The aim is to find, among 10 crystals of space group I4mm that contain palladium, one whose elastic constant C44 is 110.5 GPa to within 3.0 GPa. Each candidate is calculated in turn with PET-OMat-S, using UPET. Below is the formation energy of each candidate, as found in earlier calculations.

| candidate | formation energy (eV/atom) |
|---|---|
| Cu2AuPdSn2 | -0.18 |
| CoPdRuSi6 | -0.33 |
| Ni4Pd3SiGe4 | -0.30 |
| HfPdBi | -0.32 |
| CoNiPd | 0.02 |
| YNbPd | -0.20 |
| CoNi2Pd2 | 0.03 |
| Co3Ni2Pd2 | 0.04 |
| Fe2Co2Pd3 | -0.02 |
| PdWSi | -0.02 |

Past results for crystals of space group I4mm that contain palladium point the way: a higher formation energy has mostly come with a higher elastic constant C44, and the choice follows from that. To start, we calculate CoNi2Pd2 and get 102.4 GPa. That is too low, so a crystal with a higher formation energy is next: Co3Ni2Pd2, whose formation energy is 0.04 eV/atom. It gives 108.2 GPa. So this is the one, and no further candidates need checking.